### Status of the search among crystals with the rock-salt structure for a wanted elastic constant C11

Among 12 crystals with the rock-salt structure, I am looking for one with an elastic constant C11 of 653 GPa, within 30 GPa. I calculate the elastic constant C11 one candidate at a time with AM05 in Quantum ESPRESSO 7.5.

Before choosing, I collected the volume per atom of each candidate from earlier calculations, as shown in the following table.

\begin{tabular}{lr}
\hline
candidate & volume per atom (Å³) \\
\hline
TaN & 10.45 \\
SrO & 16.93 \\
HfN & 11.39 \\
ZrN & 11.79 \\
InN & 12.60 \\
CdO & 13.11 \\
SnTe & 31.25 \\
ScSe & 19.66 \\
SnSe & 26.38 \\
VC & 8.69 \\
ScAs & 19.85 \\
TaC & 10.92 \\
\hline
\end{tabular}

For crystals with the rock-salt structure, the elastic constant C11 is mostly lower where the volume per atom is larger, according to earlier results. This guided my choice.

1. The first calculation, for ScSe, gives 221 GPa.
2. The value is below the target. I therefore chose VC, with its smaller volume per atom of 8.69 Å³, and got 717 GPa.
3. Drawing a straight line through the two latest results suggests a volume per atom of roughly 10.11 Å³. The closest remaining crystal is TaN, at 10.45 Å³, which yields 793 GPa.
4. The result for TaN moved away from the target, against the rule of thumb, so the volume per atom is not all that counts. I continue the search. Since the result is too high, I moved to CdO, whose volume per atom is larger at 13.11 Å³. The result is 203 GPa.
5. A straight line through the last two results puts the target at a volume per atom of about 11.08 Å³. Of the remaining candidates, TaC comes nearest (10.92 Å³), and it gives 792 GPa.
6. From a linear estimate over the last two runs, the volume per atom should be about 11.44 Å³. The closest remaining candidate is HfN at 11.39 Å³, which gives 650 GPa.

This is the crystal I was looking for, so the search ends after six runs.